The runs below search 9 crystals of space group P6_3/mmc that contain indium for one with an elastic constant C13 of 18.02 GPa, within 1.00 GPa. Candidates are taken in turn, and each is calculated with PET-MAD-S 1.6 in UPET. The table below shows the formation energy of every candidate, as known from earlier calculations.

| candidate | formation energy (eV/atom) |
|---|---|
| AlInS3 | −0.9407 |
| GaInS3 | −0.6714 |
| CaInAs | −0.4830 |
| K2InAs | −0.2965 |
| InPd2 | −0.5476 |
| BaIn2P2 | −0.7756 |
| BeInAs | −0.0120 |
| NaIn2 | −0.2480 |
| GaInSe3 | −0.5001 |

For crystals of space group P6_3/mmc that contain indium, earlier results show that the formation energy and the elastic constant C13 mostly move in opposite directions, with a higher formation energy usually meaning a lower elastic constant C13. This pattern guided which candidates were tried. Calculating InPd2 first yields an elastic constant C13 of 71.29 GPa. To bring the value down, the search turns to BeInAs, which has a higher formation energy of −0.0120 eV/atom. Its result is 18.87 GPa. This crystal is the one that was looked for, and the search stopped here.